The defect formation energy of 10 point defects in crystals that contain indium is calculated one by one with SevenNet-0 in SevenNet 0.13.0 until one comes within 0.3 eV of 7.7 eV.

Earlier calculations give the following outward shift of the neighbours for each of the candidates.

```json
[
  {"candidate": "AlInAs2", "crystal structure": "P-4m2", "defect": "As vacancy, cell of 31 atoms", "mean outward shift of neighbours (Å)": -0.256},
  {"candidate": "GaInO3", "crystal structure": "P6_3/mmc", "defect": "In vacancy, cell of 29 atoms", "mean outward shift of neighbours (Å)": 0.256},
  {"candidate": "AlGaInSb3", "crystal structure": "P3m1", "defect": "In-on-Al antisite, cell of 24 atoms", "mean outward shift of neighbours (Å)": 0.119},
  {"candidate": "AlInCu2O4", "crystal structure": "R-3m", "defect": "Al vacancy, cell of 31 atoms", "mean outward shift of neighbours (Å)": 0.230},
  {"candidate": "Sc4InN5", "crystal structure": "R-3m", "defect": "Sc vacancy (site 2 of 2), cell of 29 atoms", "mean outward shift of neighbours (Å)": 0.164},
  {"candidate": "GaInCdSe4", "crystal structure": "I-4", "defect": "In-on-Cd antisite, cell of 35 atoms", "mean outward shift of neighbours (Å)": -0.033},
  {"candidate": "YSc3InN5", "crystal structure": "Cm", "defect": "N vacancy (next to 1 In and 5 Sc), cell of 29 atoms", "mean outward shift of neighbours (Å)": 0.064},
  {"candidate": "La2MgIn9", "crystal structure": "P-3m1", "defect": "Mg-on-In antisite (next to 8 In, 3 La and 1 Mg), cell of 36 atoms", "mean outward shift of neighbours (Å)": -0.030},
  {"candidate": "In4SbAs2P", "crystal structure": "R3m", "defect": "As vacancy (site 2 of 2), cell of 31 atoms", "mean outward shift of neighbours (Å)": -0.446},
  {"candidate": "AlGaIn4N6", "crystal structure": "P3m1", "defect": "N vacancy (site 6 of 6), cell of 35 atoms", "mean outward shift of neighbours (Å)": -0.132}
]
```

For point defects in crystals that contain indium, earlier results indicate that the outward shift of the neighbours and the defect formation energy tend to rise together: a larger outward shift of the neighbours mostly means a higher defect formation energy. The choice of candidates follows this.

1. The search starts with the As vacancy in AlInAs2, which gives a defect formation energy of 2.3 eV.
2. This is below the target, and the In-on-Al antisite in AlGaInSb3 is chosen next for its larger outward shift of the neighbours of 0.119 Å. It yields 0.2 eV.
3. Against the rule of thumb, the In-on-Al antisite in AlGaInSb3 took the result further from the target. The outward shift of the neighbours is therefore not all that matters, and the search proceeds. With the value too low, a candidate with a larger outward shift of the neighbours follows. The In vacancy in GaInO3, whose outward shift of the neighbours is 0.256 Å, gives 7.9 eV.

This is the crystal sought, since its result meets the target of 7.7 eV.